Crystals of space group R3m: a search by volume per atom

Among 11 crystals of space group R3m, we want one whose volume per atom comes to 33.6 Å³, within 0.4 Å³. The calculations use PBEsol in VASP, one candidate at a time. The mean atomic mass is already known for every candidate. Here it is:

\begin{tabular}{lr}
\hline
candidate & mean atomic mass (u) \\
\hline
BaHfSe2 & 118.4 \\
NaVS2 & 34.5 \\
V2CoIrSi8 & 48.1 \\
MgAlGa3CdS8 & 45.0 \\
MgCd3SeS3 & 67.1 \\
SrZrO2 & 52.7 \\
B2AsN & 27.6 \\
Si7Pb & 50.5 \\
InNiAg2Au & 117.2 \\
Ga5Sb2As3 & 81.7 \\
GaIn6P7 & 69.7 \\
\hline
\end{tabular}

Earlier results tell us something useful about crystals of space group R3m: when the mean atomic mass is higher, the volume per atom is mostly larger as well. This guides which candidate we pick. For MgAlGa3CdS8, the first one we try, the volume per atom is 19.5 Å³. We are below the target, which points to a higher mean atomic mass. The next candidate is BaHfSe2, with a mean atomic mass of 118.4 u, and it gives 33.8 Å³. This crystal matches the target of 33.6 Å³, so we are done after two runs.